# Pressure as a control on the density of InAuCl4 (C2/m)

The aim here is to find the pressure at which InAuCl4 (C2/m) attains a density of 5.49 g/cm³, to within 0.02 g/cm³. The density is computed with PBE+D3(BJ) in SIESTA. Calculations are available only at the following settings: 0, 0.5, 1 and 2 GPa.

At 0 GPa, the initial run returns 5.16 g/cm³. The current value is too low, and the physics offers a clear guide here: pressure raises the density. Following this, the search turns to 1 GPa, where the value is 5.33 g/cm³. Fitting a straight line to the last two results gives an estimate of about 1.94 GPa. The nearest available choice is 2 GPa, where the calculation returns 5.48 g/cm³. The value falls within the tolerance, and the search stops here, having used three runs.